Finding the shear strain between [11-20] and [1-100] that gives CdPb3Te2Se2 (R3m) the mean nearest-neighbour distance I want

The question is at which shear strain between [11-20] and [1-100] the mean nearest-neighbour distance of CdPb3Te2Se2 (R3m) reaches 3.0473 Å, within 0.0020 Å, and MACE-MPA-0 calculations in MACE 0.3.16 are used to find it. We can run the calculation at 0, +0.75, +1.5 and +2.25 % and at no other setting.

Starting at 0 %, the calculation yields 3.0843 Å. The first run used the setting at the very end of the range, and its result was too high, so the search continued with the settings on the only side left, beginning with +1.5 %. It gave 3.0600 Å.

From a straight line through the last two runs, the target should be met at around +2.28 %. The closest setting is +2.25 %, and it gives 3.0485 Å. This is close enough to the target of 3.0473 Å, and the search ends after three runs.